A target density among crystals of space group P-3m1

A density of 3.550 g/cm³, within 0.200 g/cm³, is sought among 15 crystals of space group P-3m1. Candidates are calculated one after another with r2SCAN in VASP.

The table lists the candidates with their known mean atomic mass.

| candidate | mean atomic mass (u) |
|---|---|
| NaLiMg2Pd2H6 | 24.8 |
| YSc3Al2N6 | 30.1 |
| ZnHg2TeSe2 | 125.4 |
| YAl2BiO6 | 44.8 |
| Zr6C5N | 51.8 |
| Sr2CaSe3 | 75.4 |
| HgPb2Te3 | 166.3 |
| La2YScO6 | 50.8 |
| GaAlAs2 | 61.6 |
| Zr5NbN6 | 52.8 |
| Al3Co2Rh | 50.3 |
| Cd4Hg2Se3S3 | 98.7 |
| HfSiO4 | 45.1 |
| TiNb2N3 | 45.9 |
| As2O3 | 39.6 |

The search was guided by earlier results for crystals of space group P-3m1. In these, the density is mostly higher where the mean atomic mass is higher.

La2YScO6 is calculated first. Its density comes out as 5.201 g/cm³. This exceeds the target. NaLiMg2Pd2H6 is chosen next, since its mean atomic mass of 24.8 u is lower. The result is 3.604 g/cm³. The crystal meets the condition. The search took two runs.